Finding a crystal with a given surface energy among films with (10-10) faces

We are looking for a surface energy of 0.72 J/m², within 0.09 J/m², among 8 films with (10-10) faces. The surface energy is calculated for one crystal at a time, with PET-OMat-S in UPET.

Earlier calculations give the mean nearest-neighbour distance for each candidate, as listed here.

```
candidate,crystal structure,film,mean nearest-neighbour distance (Å)
TaW2N3(10-10),P-62m,4.3 Å,2.097
AlF3(10-10),R-3c,5.7 Å,1.706
CdPbSeS(10-10),P6_3mc,10.7 Å,2.683
CrFe2(10-10),P-3m1,10.3 Å,2.393
ZrTa2C3(10-10),P-3m1,11.0 Å,2.135
Zr2BC(10-10),R-3m,5.8 Å,2.224
ZrN(10-10),NiAs type,11.0 Å,2.270
ScAlN2(10-10),R-3m,3.5 Å,1.948
```

For films with (10-10) faces, earlier results show the mean nearest-neighbour distance and the surface energy mostly moving in opposite directions, so a larger mean nearest-neighbour distance suggests a lower surface energy. That guides our choice.

Starting with ZrTa2C3(10-10), we get 3.34 J/m². Since the result exceeds the target, the next candidate has a larger mean nearest-neighbour distance. This is CdPbSeS(10-10) (2.683 Å), which gives 0.13 J/m². Being below the target, the result points to a smaller mean nearest-neighbour distance. For CrFe2(10-10) (mean nearest-neighbour distance 2.393 Å), the calculation gave 2.86 J/m². At this point the exercise has a clear outcome. Following the rule, the wanted crystal should have a mean nearest-neighbour distance from 2.393 Å to 2.683 Å, but no untried candidate lies in that interval. Of the crystals we did compute, CdPbSeS(10-10) came nearest, with 0.13 J/m². In all, the search took three runs.